Finding the strain along [100] under uniaxial stress at which W2MoSi6 (C222) reaches a given mean nearest-neighbour distance

The target is a mean nearest-neighbour distance of 2.5428 Å for W2MoSi6 (C222), within 0.0006 Å, and the setting to find is the strain along [100] under uniaxial stress. The runs used PBEsol in VASP. The available settings for runs are 0, +1.5, +3 and +4.5 %, and no others.

The first run, at 0 %, gives 2.5557 Å. With the first run at the limit of the range giving a value that was too high, every remaining setting lies on one side of it. Next in line was +3 %, which gave 2.5492 Å. The last step went the right way but not far enough, so the next run is at +4.5 %, further on. It gives 2.5432 Å. The result is within the tolerance. The search is finished after three runs.

The runs above, in the order they were done:

```
strain (%)  mean nearest-neighbour distance (Å)
0                                        2.5557
3                                        2.5492
4.5                                      2.5432
```